Among 10 crystals of three elements, one with a formation energy within 0.10 eV/atom of −0.46 eV/atom is sought. Calculations are performed with MACE-MPA-0 in MACE for a single candidate at a time.

The mean nearest-neighbour distance of each candidate is known from earlier calculations and is listed below.

| candidate | mean nearest-neighbour distance (Å) |
|---|---|
| Pt2SeO (P4/mmm) | 2.4727 |
| GaInSb2 (P3m1) | 2.7405 |
| W2Si3Ge (Imma) | 2.6127 |
| NiIrRu2 (I4/mmm) | 2.6558 |
| HgPbS2 (R3m) | 2.6567 |
| Zn2AlNi3 (P4/mmm) | 2.4979 |
| HfGeO4 (P4/nbm) | 1.8731 |
| La5ScO9 (R3) | 2.2732 |
| Zr2Ti3N5 (I4/mmm) | 2.1401 |
| Y2TeO2 (I4/mmm) | 2.4858 |

Earlier results for crystals of three elements show that those with a larger mean nearest-neighbour distance mostly have a higher formation energy. This guides the choice of candidates. GaInSb2 is calculated first. Its formation energy is −0.13 eV/atom. This is too high, so a crystal with a smaller mean nearest-neighbour distance is taken next. The choice is HgPbS2, with a mean nearest-neighbour distance of 2.6567 Å, and it gives −0.26 eV/atom. Drawing a straight line through the two most recent results, one expects the target at a mean nearest-neighbour distance of roughly 2.5278 Å. Among those left, Zn2AlNi3 (2.4979 Å) is nearest, and its result is −0.39 eV/atom. It is thus the crystal that was sought, and the search ends here.